Screening crystals that contain oxygen for minimum direct gap

Among 9 crystals that contain oxygen, the one sought has a minimum direct gap of 2.41 eV, allowing 0.10 eV. Its minimum direct gap is obtained candidate by candidate with PBE+D3(BJ) in GPAW 26.7.0. All structures were first relaxed with PBE. The table lists the candidates with their known mean atomic masses.

| candidate | mean atomic mass (u) |
|---|---|
| Si2GeO6 (C2) | 25 |
| CdSnO3 (Pnma) | 56 |
| BiSbAs2O10 (P-1) | 46 |
| SnO2 (Fd-3m) | 50 |
| ZnSO4 (Pnma) | 27 |
| SiO2 (Fd-3m) | 20 |
| MgGeO2 (Pm) | 32 |
| SnSiO4 (Cc) | 35 |
| GaAgO2 (P6_3/mmc) | 52 |

Within crystals that contain oxygen, earlier results link a higher mean atomic mass to a smaller minimum direct gap in most cases, which guides the choice of candidates.

A first calculation, for BiSbAs2O10, yields 1.15 eV. With the result too low, MgGeO2 is chosen for its lower mean atomic mass of 32 u. It returns 1.52 eV. The value is below the target. A candidate with a lower mean atomic mass, Si2GeO6 at 25 u, gives 4.79 eV. The last two points, taken on a straight line, suggest a mean atomic mass of about 30 u. The best remaining match is ZnSO4, with 27 u, and its result is 3.89 eV. Search outcome: based on the results so far and the rule that guided the search, the wanted crystal should have a mean atomic mass between 27 u and 32 u. None of the untried candidates falls in that range. The closest result was that of MgGeO2, at 1.52 eV.